The shear modulus of crystals of three elements: a search for a target value

There are 12 crystals of three elements to choose from. The aim is a shear modulus of 74.0 GPa, within 4.0 GPa. Candidates are calculated one after the other with PET-OMAD-S in UPET. Earlier calculations give the volume per atom for every candidate. The following table lists them.

```
candidate  structure  volume per atom (Å³)
AgW2O6         Fm-3m                12.683
WMoO6         P4/mmm                13.708
Al3GaIr4       Im-3m                13.449
PtMo6Si         Pm-3                14.805
Zr3CN            R3m                14.744
Cd4SeS3         Amm2                25.550
Mg4SiGe       P4/mmm                21.243
Ta6SnSb       F4_132                18.047
NiIr3Si8       Pm-3m                14.635
HfGeS         P4/nmm                16.913
HfAl2Ru        F-43m                15.621
SiGe2Pb          R3m                26.083
```

The choice is guided by a trend. For crystals of three elements, those with a larger volume per atom mostly show a lower shear modulus. First, PtMo6Si is calculated. Its shear modulus is 133.3 GPa. Too high. We move to a larger volume per atom and select Ta6SnSb, with 18.047 Å³. There the value is 77.6 GPa. With this result the target is met. The search ends here.